The aim is to find the biaxial strain in the (0001) plane at which the mean nearest-neighbour distance of CrMoN2 (P6_3/mmc) reaches 2.107 Å, to within 0.002 Å. This is determined from calculations with PBE in SIESTA. Calculations are available only at 0, +1.2, +2.4 and +3.6 %.

The first run, at 0 %, gives 2.073 Å. At this stage the result is too low. It is known that stretching a crystal usually moves its atoms apart, so the search moved to +2.4 %, which gave 2.095 Å.

The last two runs, joined by a straight line, reach the target at approximately +3.7 %. The next run is therefore at +3.6 %, which gives 2.107 Å. As this is within the tolerance around the target, the search ends.